So for NaBr (rock salt), we're looking for the biaxial strain in the (001) plane where the volume per atom comes out at 24.61 Å³, within 0.08 Å³. The runs are PBE+D3(BJ), done in CP2K. The choices are -3.6, -2.4, -1.2 and 0 %. Those are the only settings we can run.

Let's begin at 0 %. We get 25.66 Å³.
So far the value is too high. We know that stretching a crystal usually gives it more volume. So the next setting is -2.4 %. It gives 24.64 Å³.
Close enough to 24.61 Å³. We can stop.